## Effective electron mass across crystals of four elements: finding a match to the target

Among 11 crystals of four elements, I looked for one with an effective electron mass of 1.3 mₑ (within 0.1 mₑ), calculating the candidates one after another with PBE+D3 in VASP 6.6.1. Before these calculations, all structures had been relaxed with PBEsol. Here are the values of band gap for the candidates, all from earlier calculations:

```
candidate,band gap (eV)
Cd5TeSe2S2 (I-4m2),0.5
La2AlGaO6 (R-3),4.3
AlGaInN3 (P2_1),1.7
AlGaCu2O4 (P-31m),1.5
MgZnHgTe3 (P3m1),0.4
La4SeSO12 (C2),3.7
AlIn4As3P2 (I-4m2),0.5
Cs4SnPbCl12 (P4/mmm),1.7
Zn3CdSe4O12 (P-1),3.5
Li2CdSiO4 (C2/m),2.4
ZnCdSe2O6 (P2_1/c),3.4
```

Since earlier results for crystals of four elements show that a larger band gap mostly comes with a larger effective electron mass, that relation is used to decide which candidate to try. Starting with Zn3CdSe4O12, the calculation gives 0.7 mₑ. The result is too low, so a crystal whose band gap is larger comes next. That is La2AlGaO6 (4.3 eV), which gives 1.5 mₑ. A straight line through the last two results puts the target at a band gap of about 4.1 eV. Of the remaining candidates, La4SeSO12 comes closest at 3.7 eV, and it gives 1.3 mₑ. That matches the target of 1.3 mₑ, and the search ends after three runs.